# Finding the number of layers that gives SnS2 (CdI2 type) a chosen minimum direct gap

Using PBE+D3 in Quantum ESPRESSO, we vary the number of layers for SnS2 (CdI2 type) until its minimum direct gap comes to 1.83 eV, within 0.01 eV. The structures used here come from an earlier relaxation with PBE+D3(BJ). Keep in mind that runs can be done only at 1, 2, 3 and 4 layers.

Our first run is at 2 layers. It yields 1.74 eV.
This is too low, and one run does not tell us which way to go. A second run at 1 layer gives 1.83 eV.
The result lies within the tolerance, and the search is done after two runs.